This brief records a search among 9 crystals that contain cadmium for a band gap of 1.205 eV (tolerance 0.050 eV). Each candidate is calculated in turn with VASP 6.6.1 at the r2SCAN level. The crystal structures had been relaxed beforehand with LDA.

The table below gives the known mean atomic mass for every candidate.

| candidate | mean atomic mass (u) |
|---|---|
| CdSe (wurtzite) | 95.69 |
| MgZn2CdO4 (Pm) | 41.43 |
| CdSb (Pbca) | 117.09 |
| Zn8Cd2TeSe4S5 (Pm) | 67.58 |
| Al2Cd3SiO8 (Cm) | 39.09 |
| Ga2Cd3GeO8 (Cm) | 48.38 |
| K2CdSe2O6 (R-3m) | 40.41 |
| Mg5CdTe6 (C2) | 83.29 |
| CdSiAs2 (P3m1) | 72.58 |

Earlier results for crystals that contain cadmium show that those with a higher mean atomic mass mostly have a smaller band gap. This relation guides the choice of the next candidate.

For the first candidate, CdSb, the band gap comes out as 0.412 eV. The value lies below the target. Moving to a lower mean atomic mass, the next choice is CdSe (mean atomic mass: 95.69 u), with the result 1.230 eV. With this result inside the tolerance, the crystal is identified and the search stops.